The question is at which strain along [1-100] under uniaxial stress the volume per atom of BaSrMg4Bi4 (P-3m1) reaches 32.5 Å³, within 0.1 Å³. I answered it with MACE-MPA-0+D3(BJ) calculations in MACE. The runs are limited to -1.2, 0, +1.2 and +2.4 %.

The first run, at 0 %, gives 32.1 Å³.

The current value is too low. The relevant fact here is that stretching a crystal usually gives it more volume. Following it, the next setting is +2.4 %. That run gives 32.5 Å³. That is within the tolerance, so the search stops here.